## A target minimum optical phonon frequency among crystals that contain bismuth

Goal: a minimum optical phonon frequency of 19.0 cm⁻¹, within 2.0 cm⁻¹, among 10 crystals that contain bismuth. Method: PET-OMat-S in UPET, applied to one candidate after another.

For each candidate, earlier calculations provide the bulk modulus. These values are collected below.

| candidate | bulk modulus (GPa) |
|---|---|
| ScBiN2 (C2/m) | 132.45 |
| Mn6GaBi (P-6m2) | 70.90 |
| RbBiP2Se6 (P2_1) | 12.54 |
| Sc2InBi3 (P-6m2) | 43.01 |
| AlRu2BiO6 (R3) | 188.80 |
| ScAl2BiO6 (P-3m1) | 172.97 |
| CaCuBi (P6_3mc) | 46.55 |
| Cs5Sr2Bi3 (I4/mmm) | 12.23 |
| Ni2BiBr (P-4m2) | 53.33 |
| Co2AuBiO4 (C2/m) | 150.59 |

Earlier results for crystals that contain bismuth show a trend. Those with a higher bulk modulus mostly have a higher minimum optical phonon frequency. We use this to guide the choice. The search begins with Sc2InBi3, which gives 46.5 cm⁻¹. Above the target, so we move to a lower bulk modulus. Cs5Sr2Bi3 (12.23 GPa) yields 20.3 cm⁻¹. This is the crystal we wanted. No further candidates are needed.